Adjusting the biaxial strain in the (001) plane until Ga4InSb3As2 (I-4m2) has the required mean nearest-neighbour distance

The question is which biaxial strain in the (001) plane gives Ga4InSb3As2 (I-4m2) a mean nearest-neighbour distance of 2.5818 Å, to within 0.0010 Å. I answered it with PBEsol calculations in VASP. Runs are only available at 0, +0.8, +1.6 and +2.4 %.

I started at 0 % and got 2.5744 Å. Since stretching a crystal usually moves its atoms apart and the value so far is too low, +0.8 % is the next setting to try. It gives 2.5823 Å. Close enough to 2.5818 Å, so that ends the search after two runs. Interpolated, the exact value 2.5818 Å falls at about +0.749 %.